## Search over pressure for a given density of BaCaHf2O6 (Pmm2)

The aim is to find the pressure at which the density of BaCaHf2O6 (Pmm2) reaches 7.500 g/cm³, to within 0.010 g/cm³. This is answered with PBEsol calculations in GPAW. Calculations can be run only at the following settings: 0, 2, 4 and 6 GPa.

The search begins at 0 GPa, where the value is 7.407 g/cm³.

It is known that pressure raises the density. With the present value too low, the search therefore moves to 4 GPa, which returns 7.582 g/cm³.

The last two points, joined by a straight line, meet the target at around 2.1 GPa. Taking the nearest available setting, 2 GPa, the result is 7.496 g/cm³.

This is within tolerance of the target, so the search ends here.